Calculations with PBEsol (VASP 6.6.1) were used to establish which share of Sc replaced by Al brings the formation energy of YSc5N6 (P2/m) to −1.324 eV/atom, with a tolerance of 0.020 eV/atom. At 0, 40, 60, 80 and 100 %, and at no other setting, runs could be performed.

Starting at 80 %, the calculation yields −1.369 eV/atom. To see which way to move from a value that is too low, the setting is changed to 60 %, where the result is −1.441 eV/atom.

Joining the last two runs by a straight line gives an estimate of about 92 %, and the closest setting that can be used, 100 %, gives −1.313 eV/atom. With this value inside the tolerance, the search is complete.

In the table that follows, each run mentioned above appears in the order in which it was performed.

\begin{tabular}{lr}
\hline
share replaced (\%) & formation energy (eV/atom) \\
\hline
80 & -1.369 \\
60 & -1.441 \\
100 & -1.313 \\
\hline
\end{tabular}